# On the biaxial strain in the (001) plane at which WSi2 (I4/mmm) attains a set volume per atom

For WSi2 (I4/mmm), the biaxial strain in the (001) plane is varied until the volume per atom equals 12.976 Å³ within 0.020 Å³. All runs use AM05 in SIESTA. No settings other than -2.25, -1.5, -0.75 and 0 % are available for runs.

The first run is made at 0 %. Result: 13.303 Å³.

The value so far is too high. Since stretching a crystal usually gives it more volume, -0.75 % was run next. It gave 13.142 Å³.

The last two runs, joined by a straight line, point to about -1.52 %. At -1.5 %, the nearest available, 12.985 Å³ is obtained.

The target of 12.976 Å³ is met within the tolerance. The search is complete after three runs.

The runs are collected in the following table, in the order in which they were carried out.

| strain (%) | volume per atom (Å³) |
|---|---|
| 0 | 13.303 |
| -0.75 | 13.142 |
| -1.5 | 12.985 |